Screening crystals of space group Cmmm for a given density

A density of 8.244 g/cm³, within 0.200 g/cm³, is sought among 9 crystals of space group Cmmm. Candidates are calculated one after another with r2SCAN in the unnamed code. The mean atomic mass of each candidate is already known. It is listed below.

| candidate | mean atomic mass (u) |
|---|---|
| Mn3Cd2Re3Ge4 | 103 |
| TaVO5 | 45 |
| NbWO4 | 57 |
| SiSn3O8 | 43 |
| TiSnO4 | 38 |
| NbRuO4 | 43 |
| SrCo2O3 | 42 |
| LaNiHgSi | 107 |
| Ti4C3 | 33 |

For crystals of space group Cmmm, earlier results link a higher mean atomic mass with a higher density in most cases. The choice of the next candidate followed this rule. The first calculation, for TaVO5, gives 4.329 g/cm³. The result is too low. The next crystal, LaNiHgSi, has a higher mean atomic mass of 107 u. It yields 8.608 g/cm³. The last two results define a straight line. It reaches the target near a mean atomic mass of 102 u. Mn3Cd2Re3Ge4, with 103 u, is closest. It yields 9.696 g/cm³. The result for Mn3Cd2Re3Ge4 goes against the rule of thumb. It lies further from the target. Factors other than the mean atomic mass matter as well. The search goes on. Since the value lies above the target, NbWO4 follows, with its lower mean atomic mass of 57 u. It yields 8.273 g/cm³. With 8.273 g/cm³, NbWO4 meets the target. The search ends here.